In this exercise, the pressure is varied until the volume per atom of ZrPbN2 (P3m1) equals 19.52 Å³ within 0.09 Å³. The values are calculated with PBE+D3(BJ) using VASP 6.6.1. Runs may be carried out at 0, 1.5, 3, 4.5 and 6 GPa, and at no other settings.

The calculation at 6 GPa, our starting point, gives 17.68 Å³.

Because pressure lowers the volume per atom, a result that is too low tells us on which side of the current setting to look. The next run uses 4.5 GPa and yields 18.00 Å³.

Since the last step moved toward the target without reaching it, we continue to 3 GPa, where the result is 18.39 Å³.

A straight line through the last two runs reaches the target at about -1.3 GPa. The nearest available setting is 0 GPa, which gives 19.52 Å³.

This value is close enough to 19.52 Å³, and the search is complete after four runs.